Finding the strain along [111] under uniaxial stress at which ZnS (zinc blende) reached the volume per atom we wanted

What we set out to find was the strain along [111] under uniaxial stress that brought the volume per atom of ZnS (zinc blende) to 20.423 Å³ within 0.020 Å³, using MACE-MPA-0 calculations in MACE 0.3.16. Only the settings -2, -1, 0, +1 and +2 % are admissible for the calculations.

At 0 %, the starting point, the calculation gave 20.209 Å³. At this point the value was too low. We knew that stretching a crystal usually gives it more volume, so we moved to +2 %, which gave 20.434 Å³.

That fell inside the tolerance, and we were done after two runs. Between the runs, an interpolation put exactly 20.423 Å³ at roughly +1.90 %.